Among 8 films with (110) faces, which one has an electron affinity of 2.7 eV, within 0.1 eV? We calculate the electron affinity one candidate at a time with PBE in SIESTA.

To start with, this is the band gap of each candidate from earlier calculations:

```json
[
  {"candidate": "AgGaS2(110)", "crystal structure": "I-42d", "film": "6.1 Å", "band gap (eV)": 1.989},
  {"candidate": "SiC(110)", "crystal structure": "zinc blende", "film": "6.2 Å, H-capped", "band gap (eV)": 2.502},
  {"candidate": "Cs2SnI4Br2(110)", "crystal structure": "Imm2", "film": "20.6 Å", "band gap (eV)": 0.586},
  {"candidate": "CdS(110)", "crystal structure": "zinc blende", "film": "14.6 Å", "band gap (eV)": 1.575},
  {"candidate": "Na2HgO2(110)", "crystal structure": "I4/mmm", "film": "7.4 Å", "band gap (eV)": 1.806},
  {"candidate": "LiH(110)", "crystal structure": "rock salt", "film": "18.3 Å", "band gap (eV)": 2.951},
  {"candidate": "InSb(110)", "crystal structure": "zinc blende", "film": "14.1 Å", "band gap (eV)": 0.452},
  {"candidate": "Na2Ag4Te3(110)", "crystal structure": "–", "film": "8 Å, Ag at the surface", "band gap (eV)": 0.451}
]
```

Among earlier results for films with (110) faces, those with a larger band gap mostly have a smaller electron affinity, so that is what guides the choice here.

Our first pick is LiH(110). It comes out at 1.2 eV. The value is too low. The next choice is therefore Na2HgO2(110), which has a smaller band gap of 1.806 eV, and its result is 2.7 eV. With that result, close to 2.7 eV, this crystal is the one the search was looking for.